The task is to determine at which pressure the lattice parameter c of Ga2In2Se3S (P3m1) comes to 15.85 Å within 0.03 Å. Each run is an r2SCAN+D3(BJ) calculation in VASP 6.6.1. We are restricted to the settings 0, 0.5, 1 and 2 GPa, and no other runs can be performed.

The first run, at 0 GPa, gives 16.39 Å. So far the value is too high. Since pressure usually shortens the lattice parameters, the next setting should lie on the side that corrects this, and we therefore try 0.5 GPa, which gives 16.22 Å. Drawing a straight line through the last two results, we expect the target near 1.59 GPa. We therefore run at 2 GPa, the closest setting available, and obtain 15.85 Å. The result is within the tolerance of the target, so we stop here, having made three runs.